### Finding the biaxial strain in the (001) plane that gives CoNi2PdGe4 (Pm) a target density

The target is a density of 8.56 g/cm³ (within 0.01 g/cm³) for CoNi2PdGe4 (Pm). Calculations with PET-OMat-S in UPET locate the required biaxial strain in the (001) plane. We considered exclusively the values -3.6, -2.4, -1.2 and 0 %.

At 0 %, the initial calculation yields 8.34 g/cm³.
Because stretching a crystal usually lowers its density, a result that is too low points to -1.2 % as the next setting. This run gives 8.42 g/cm³.
From a straight line through the two latest results, the target lies near -3.3 %. We use -3.6 %, the closest setting, and obtain 8.56 g/cm³.
This lies within the tolerance of the target, so the search ends after three runs.